Tuning the volume per atom of NbV2N3 (P-6) by changing the biaxial strain in the (0001) plane

In this example we wanted to know at which biaxial strain in the (0001) plane the volume per atom of NbV2N3 (P-6) reached 10.29 Å³, within 0.02 Å³. We answered this with PBEsol calculations in SIESTA. We could only run calculations at 0, +0.75, +1.5 and +2.25 %, so we limited the search to these settings.

At 0 %, the first calculation gave 9.98 Å³. We were too low at this stage. Since stretching a crystal usually gives it more volume, we moved to +1.5 %, on the side that should correct this. That run gave 10.22 Å³.

A straight line through the last two runs reached the target at about +1.94 %. The nearest setting available was +2.25 %, which gave 10.34 Å³. The search finished with no match. Between the neighbouring settings +1.5 % and +2.25 % the result passed through the target of 10.29 Å³, but neither run came within the tolerance. The closer of the two was +2.25 %, which gave 10.34 Å³. A straight line through both results reached the target at about +1.94 %.